Among 15 crystals that contain lanthanum, one with a formation energy of -3.32 eV/atom is sought. The tolerance is 0.10 eV/atom. Candidates are calculated one after another with MACE-MPA-0 in MACE 0.3.16.

The table shows the mean nearest-neighbour distance for each candidate. These values were obtained in earlier calculations.

\begin{tabular}{lr}
\hline
candidate & mean nearest-neighbour distance (Å) \\
\hline
La2LuAlO6 (Pm) & 2.04 \\
La3Al2Ga2Cl (Cm) & 2.81 \\
La2BeSnO6 (R-3) & 2.03 \\
LaGa2 (P6/mmm) & 2.79 \\
LaTi2BiO6 (Pmm2) & 1.99 \\
LaScTa2O8 (I-4) & 1.97 \\
CaLaAlO4 (I4mm) & 2.06 \\
LaLu3Y2O9 (Cm) & 2.23 \\
LaY3Si6N8O6 (Cm) & 1.81 \\
La4BiSbS4 (P4/mmm) & 2.99 \\
NaLaRu2O6 (Imm2) & 2.08 \\
Li2LaGa (Heusler) & 2.98 \\
LaZnRu2 (P6\_3/mmc) & 2.76 \\
Ba2LaCu2BiO7 (Pmm2) & 2.24 \\
LaTiAlPbO6 (P4/nmm) & 2.09 \\
\hline
\end{tabular}

Within crystals that contain lanthanum, the formation energy is mostly higher where the mean nearest-neighbour distance is larger. This rule from earlier results directs the search.

1. La3Al2Ga2Cl is calculated first. It gives -0.91 eV/atom.
2. The target is lower than this. A smaller mean nearest-neighbour distance is needed. LaScTa2O8, with 1.97 Å, yields -3.30 eV/atom.

This value is close enough to the target. No further crystal is checked.